# Selection among crystals that contain gallium by bulk modulus

This section searches 16 crystals that contain gallium for a bulk modulus of 77.85 GPa within 5.00 GPa, calculating one candidate after another with PBE in VASP 6.6.1. For each candidate, the formation energy is available from earlier calculations. The values are these:

| candidate | formation energy (eV/atom) |
|---|---|
| AlGaBiAs (Pmm2) | -0.13 |
| AlGa2P3 (Imm2) | -0.49 |
| Al2GaInSb2As2 (Fmm2) | -0.24 |
| Ga4SbAs3 (P-43m) | -0.28 |
| GaIn2Sb3 (P3m1) | -0.12 |
| AlGa2B3P3N3 (P31m) | -0.52 |
| AlGaIn2As4 (P-4m2) | -0.31 |
| Sc3GaGe (Pm-3m) | -0.18 |
| YGa3 (Cu3Au type) | -0.53 |
| Ga2In2SbP3 (Cmm2) | -0.21 |
| AlGaAg2O4 (P-3m1) | -1.60 |
| AlGaBiSb (R3m) | -0.05 |
| YGa3N4 (Pm-3m) | -0.21 |
| Al3GaSb2AsP (Pm) | -0.29 |
| AlGa4P5 (I-4m2) | -0.46 |
| AlGaIn2Sb4 (Pmm2) | -0.13 |

For crystals that contain gallium, earlier results indicate that the bulk modulus is mostly lower where the formation energy is higher. The search uses this as a guide. The first candidate is AlGaIn2As4, with a bulk modulus of 54.54 GPa. The result falls short of the target. The next candidate has a lower formation energy: AlGa2B3P3N3 (-0.52 eV/atom), giving 157.81 GPa. The result exceeds the target. The next candidate has a higher formation energy: AlGa4P5 (-0.46 eV/atom), giving 77.96 GPa. This crystal is the one sought, and the search ends after three runs.